### A survey of crystals of space group R3m for a chosen minimum direct gap

Which of 12 crystals of space group R3m has a minimum direct gap of 0.41 eV, within 0.08 eV? To find out, the minimum direct gap is calculated for one candidate at a time with PBE in Quantum ESPRESSO.

Each candidate's formation energy is available from earlier calculations, and the table that follows sets these values side by side.

| candidate | formation energy (eV/atom) |
|---|---|
| ScGaN2 | -0.97 |
| AlIn3As2P2 | -0.29 |
| CdPb6Te5Se2 | -0.31 |
| CuBS2 | -0.12 |
| HgPbS2 | -0.25 |
| YAlN2 | -1.15 |
| Zr2Co2BiSb | -0.57 |
| Mg2ZnGeO4 | -1.78 |
| Sn4PbTe4S | -0.33 |
| MgZn4SeS4 | -0.88 |
| Be4CdTeS4 | -0.71 |
| YSc2AlN4 | -1.57 |

The choice of candidates is guided by what earlier results show for crystals of space group R3m, namely that those with a higher formation energy mostly have a smaller minimum direct gap.

We start with YAlN2, for which the calculation gives 2.39 eV.

Since the value lies above the target, we turn to a crystal with a higher formation energy, namely CuBS2 with -0.12 eV/atom, and obtain 0.24 eV.

A straight line through the last two results puts the target at a formation energy of about -0.20 eV/atom. Of the candidates left, HgPbS2 comes nearest, at -0.25 eV/atom, and it gives 0.44 eV.

Because this result meets the target of 0.41 eV within the tolerance, this crystal is the one the search was after.